## Matching a target Fermi velocity within a set of crystals that contain gallium

Among 10 crystals that contain gallium, we look for a Fermi velocity of 2.98 ×10⁵ m/s, give or take 0.20 ×10⁵ m/s. The candidates are calculated one after another using r2SCAN+rVV10 in VASP. The geometries used here come from an earlier relaxation with r2SCAN.

The candidates and their mean atomic mass, which is known in advance, are as follows.

```
candidate         mean atomic mass (u)
GaInAs2 (R-3m)                   83.60
NbGaO2 (R-3m)                    48.66
GaInSbN (Pmm2)                   80.08
Sc2ZnGa (P4/mmm)                 56.25
TaGaO2 (R-3m)                    70.67
Sc2AlGa (P4/mmm)                 46.65
GaSb (rock salt)                 95.74
GaAgRe2 (P4/mmm)                137.50
VGaO2 (R-3m)                     38.17
GaAlAs2 (R-3m)                   61.64
```

Among crystals that contain gallium, a higher mean atomic mass has mostly gone with a higher Fermi velocity in earlier results, which helps us decide what to try. First up is TaGaO2. Its Fermi velocity is 6.94 ×10⁵ m/s. Too high. We move to VGaO2, whose mean atomic mass is lower at 38.17 u, and get 3.04 ×10⁵ m/s. That meets the target of 2.98 ×10⁵ m/s, and this crystal is the one we were after.